Task: tune the thickness of a film with (110) faces until HgS (zinc blende) has a minimum direct gap of 0.746 eV, within 0.020 eV. All runs are PBEsol in GPAW. The available settings are limited to 6.3, 8.4, 10.4 and 12.5 Å, and the answer must be sought among these.

The first run, at 6.3 Å, gives 0.881 eV. Since the first run already used an extreme setting and its value was too high, the search can only move one way. 10.4 Å is next and gives 0.541 eV.

Target is somewhere between 6.3 Å and 10.4 Å. A run at 8.4 Å, between the two, gives 0.736 eV. This falls within the tolerance of the target, and the search ends after three runs.